Here we search 11 crystals that contain phosphorus for one with a formation energy of -0.2696 eV/atom, with a tolerance of 0.0300 eV/atom. Each step is a PBE calculation in SIESTA for a single candidate. The following table collects the volume per atom of each candidate from earlier calculations.

```
candidate	volume per atom (Å³)
GaP (wurtzite)	21.28
Ga5Sb4P (R3m)	28.68
HgRuP2 (R3m)	21.39
Hg3PIO4 (P2_13)	17.03
BP (wurtzite)	12.02
Ga4SbP3 (Cm)	23.31
Al5In3Bi2Sb4P2 (Cm)	30.78
CsMn2P2 (I4/mmm)	21.53
LiIr6P4 (P-6m2)	14.31
Al3P2N (P3m1)	17.40
Au4GePbP4 (Amm2)	21.08
```

Earlier results tell us something helpful about crystals that contain phosphorus: those with a larger volume per atom mostly have a higher formation energy. We let this guide the search. First up is CsMn2P2, for which we obtain -0.5465 eV/atom. We are below the target, so we go to Ga5Sb4P, whose volume per atom of 28.68 Å³ is larger. This gives -0.1744 eV/atom. We are above the target, so we go to Ga4SbP3, whose volume per atom of 23.31 Å³ is smaller. This gives -0.3120 eV/atom. The search is now finished, and it has not found the crystal we were after. From the rule behind the search and the values computed so far, the volume per atom should fall between 23.31 Å³ and 28.68 Å³. Checking the remaining candidates shows that none of them is in this range. The nearest result came from Ga4SbP3, at -0.3120 eV/atom.